## Finding the biaxial strain in the (0001) plane that gives La2TiFeO6 (R-3) a wanted in-plane stress

Using PBEsol in VASP, the in-plane stress of La2TiFeO6 (R-3) is calculated at several values of the biaxial strain in the (0001) plane until it comes to 2.702 GPa, within 0.600 GPa. Possible runs are restricted to the settings -2, -1, +1 and +2 %.

A first calculation at +2 % gives 5.690 GPa. Current value: too high. Because more stretching needs more tensile stress, the search moves toward −1 %. Result: −2.883 GPa.

Drawing a straight line through the last two points puts the target near +1.0 %. We run at +1 %, the closest setting, and get 2.841 GPa. That is close enough to the target 2.702 GPa, and the search ends after three runs.